**Exercise: adjusting the pressure to set the mean nearest-neighbour distance of Li2NbAgO4 (P-6m2)**

We look for the pressure that brings the mean nearest-neighbour distance of Li2NbAgO4 (P-6m2) to 1.980 Å, with a tolerance of 0.002 Å, using PBEsol calculations in VASP 6.6.1. Calculations are possible at 0, 4, 8 and 12 GPa, but not at any setting in between.

Starting at 8 GPa, we obtain 1.969 Å. The value so far is too low. Since pressure usually brings the atoms closer together, the next setting should be 0 GPa, which gives 1.991 Å. A linear estimate from the last two runs puts the target at about 4.0 GPa. The nearest setting we can use is 4 GPa, giving 1.980 Å. The target of 1.980 Å is met within the tolerance, and the search ends here.